### The minimum direct gap of TiO2 (I4_1/amd) as a function of thickness of a film with (001) faces

At which thickness of a film with (001) faces does the minimum direct gap of TiO2 (I4_1/amd) reach 1.766 eV, within 0.009 eV? We answer this with LDA calculations in Quantum ESPRESSO. Before the calculations, each structure was relaxed using PBEsol. The calculations can be set up for the following settings and no others: 4.8, 7.2, 9.6 and 12 Å.

A first run at 7.2 Å returns 1.884 eV. Too high, but a single point does not tell the direction. The second run, at 4.8 Å, gives 2.132 eV. That step went in the wrong direction. A run at 12 Å, on the opposite side, yields 1.772 eV. The deviation from the target of 1.766 eV is within the tolerance, so no further runs are needed.